I want to find the strain along [11-20] under uniaxial stress at which Ga3NO3 (R-3m) has a minimum direct gap of 1.55 eV, to within 0.01 eV. The runs use PBE in VASP. The setup allows runs at -1, 0, +1 and +2 %, with no settings in between or beyond these.

I start at +1 %, which gives 1.61 eV.

The value is too high, but one point does not show the direction. I try -1 % next, which gives 1.69 eV.

The straight line through the two latest points crosses the target at roughly +2.5 %. At +2 %, the nearest setting, the value is 1.55 eV.

This meets the target of 1.55 eV within the tolerance, which ends the search.